We sought, among 8 crystals of space group I-4 that contain phosphorus, a crystal with a band gap of 1.24 eV, within 0.04 eV. The band gap was calculated for one candidate at a time with PBEsol in ABINIT 10.8.3. Each candidate's formation energy is already known from earlier calculations, and the values are tabulated as follows.

| candidate | formation energy (eV/atom) |
|---|---|
| Li8PH2N | -0.4573 |
| InPS4 | -0.3923 |
| Ga4InP5 | -0.3594 |
| ScPO4 | -2.8872 |
| In5SbP4 | -0.1636 |
| Al5SbP4 | -0.4600 |
| AlPS4 | -0.5822 |
| Ga5SbP4 | -0.3250 |

Among crystals of space group I-4 that contain phosphorus, a higher formation energy has in earlier results mostly gone with a smaller band gap. The selection of candidates was guided accordingly.

The calculation for In5SbP4, the first candidate, gives 0.31 eV. This is too low, so a crystal with a lower formation energy was chosen next: AlPS4, with a formation energy of -0.5822 eV/atom. It gives 2.11 eV. Joining the last two points by a straight line suggests a formation energy of roughly -0.3799 eV/atom. We therefore calculated InPS4 (-0.3923 eV/atom), the closest of those left, obtaining 2.24 eV. That InPS4 lies further from the target than expected shows that the formation energy is not all that matters. Since the result is too high, a candidate with a higher formation energy was selected, namely Ga5SbP4 (-0.3250 eV/atom), which gives 1.26 eV. This crystal meets the requirement, and no further candidates were examined.